# Status of the search among crystals that contain indium for a wanted volume per atom

I have 10 crystals that contain indium to choose from, and I want one with a volume per atom of 15.584 Å³ within 0.500 Å³. I compute the volume per atom for one candidate at a time, with PBE in Quantum ESPRESSO. The candidates are listed below with their known values of mean atomic mass.

<table>
<tr><th>candidate</th><th>structure</th><th>mean atomic mass (u)</th></tr>
<tr><td>In2CuAgS4</td><td>I-4</td><td>66</td></tr>
<tr><td>InAu</td><td>P-3m1</td><td>156</td></tr>
<tr><td>MgIn2S4</td><td>spinel</td><td>55</td></tr>
<tr><td>TaInO4</td><td>Cmmm</td><td>60</td></tr>
<tr><td>GaInAsN</td><td>P3m1</td><td>68</td></tr>
<tr><td>AlInSe3</td><td>R32</td><td>76</td></tr>
<tr><td>Sc2AlInN4</td><td>C2/m</td><td>36</td></tr>
<tr><td>Al2InP3</td><td>Cmc2_1</td><td>44</td></tr>
<tr><td>GaInSbP</td><td>P3m1</td><td>84</td></tr>
<tr><td>Sc4AlIn2N7</td><td>Imm2</td><td>38</td></tr>
</table>

To choose the next candidate, I relied on earlier results for crystals that contain indium: in these, a higher mean atomic mass mostly comes with a larger volume per atom.

The first candidate is Sc2AlInN4, with a volume per atom of 11.139 Å³. The value is too low. So the next pick is TaInO4, whose mean atomic mass is higher, at 60 u. It gives 12.729 Å³. Since the result is too low, I moved to AlInSe3, whose mean atomic mass is higher at 76 u. The result is 23.822 Å³. From a linear estimate over the last two runs, the mean atomic mass should be about 64 u. The closest remaining candidate is In2CuAgS4 at 66 u, which gives 23.436 Å³. At this stage I have no further candidate to try. According to my results and the rule behind the search, the mean atomic mass of the wanted crystal should be between 60 u and 66 u, and none of the untried crystals lies there. The closest I reached was 12.729 Å³, for TaInO4.